Locating the biaxial strain in the (001) plane that yields a desired band gap for Zn2CdHgTe4 (Cm)

For Zn2CdHgTe4 (Cm), we vary the biaxial strain in the (001) plane until the band gap matches 0.821 eV to within 0.003 eV, calculated with r2SCAN in VASP. Only the settings -1, -0.5, 0, +0.5 and +1 % are admissible for the calculations.

We start at 0 % and obtain 0.815 eV. The value is too low. To learn which way to move, a second run at -1 % is made, giving 0.829 eV. A straight line through the last two runs reaches the target at about -0.43 %. The nearest available setting, -0.5 %, gives 0.822 eV. No further adjustment is required, as this result meets the tolerance.